### Strain along [0001] under uniaxial stress required for a specified volume per atom in SiO2 (P3_221)

At which strain along [0001] under uniaxial stress does the volume per atom of SiO2 (P3_221) come to 12.484 Å³, within 0.010 Å³? Calculations with non-SCC DFTB in DFTB+ answer this. The set of permitted settings is 0, +0.75, +1.5 and +2.25 %. Runs outside this set are not possible.

The first run, at +0.75 %, gives 12.387 Å³. Value so far: too low. Known behaviour: stretching a crystal usually gives it more volume. Next setting: +1.5 %, result 12.480 Å³. This satisfies the tolerance, so no further runs are needed. Total: two runs.